Target for this search: an electron affinity of 4.2 eV, within 0.1 eV, among 14 films that contain cadmium. Candidates are calculated in turn with r2SCAN in the unnamed plane-wave code. As input, the calculations used structures previously relaxed with PBEsol. Each candidate's band gap, taken from earlier calculations, appears in the following table.

| candidate | crystal structure | film | band gap (eV) |
|---|---|---|---|
| CdTe(110) | zinc blende | 13.8 Å | 1.72 |
| Cd4As2S(11-20) | P3m1 | 4.4 Å | 2.11 |
| SrCaCd4Sb4(010) | C2/m | 7.0 Å | 0.73 |
| Cd2H2BrClO2(11-20) | P3m1 | 5.5 Å | 3.23 |
| TiCdCu2S4(100) | I-42m | 5.4 Å | 1.50 |
| ZnCd3HgTe5(010) | Cm | 9.1 Å | 1.71 |
| CdTiO3(10-11) | R-3 | 8.7 Å | 3.19 |
| Zn4CdS5(11-20) | R3m | 5.8 Å | 2.73 |
| Zn2Cd2TeS3(11-20) | P3m1 | 6.1 Å | 2.27 |
| ZnBe2CdTe3Se(010) | Cm | 4.1 Å | 3.10 |
| CdSnO3(11-20) | R-3 | 11.0 Å | 1.61 |
| Zn3CdO4(11-20) | P3m1 | 6.6 Å | 1.48 |
| MgCdSeS(11-20) | P3m1 | 4.2 Å | 3.27 |
| CdSe(10-10) | wurtzite | 7.4 Å | 1.75 |

Guiding the choice is a rule from earlier results for films that contain cadmium: as band gap rises, electron affinity mostly falls.

1. For the first candidate, ZnBe2CdTe3Se(010), the electron affinity comes out at 2.7 eV.
2. Too low. Next is Zn3CdO4(11-20), whose band gap of 1.48 eV is smaller, with a result of 4.6 eV.
3. Next, CdSe(10-10) is chosen, since its band gap of 1.75 eV lies nearest to the 1.82 eV given by a straight line through the last two results. It gives 4.2 eV.

This crystal is the one that was looked for, and the search ends here.